At which biaxial strain in the (110) plane does the density of SrTiO3 (cubic perovskite) reach 5.038 g/cm³, to within 0.008 g/cm³? We answer this with PBEsol calculations in VASP 6.6.1. Keep in mind that runs can be done only at 0, +0.8, +1.6 and +2.4 %.

At 0 %, the first result is 5.153 g/cm³. So far the result is too high, and stretching a crystal usually lowers its density. That points to +0.8 % as the next setting. It gives 5.097 g/cm³. From the last two runs, a linear estimate places the target at about +1.64 %. At +1.6 %, the nearest available setting, we obtain 5.041 g/cm³. That is within the tolerance, which ends the search after three runs.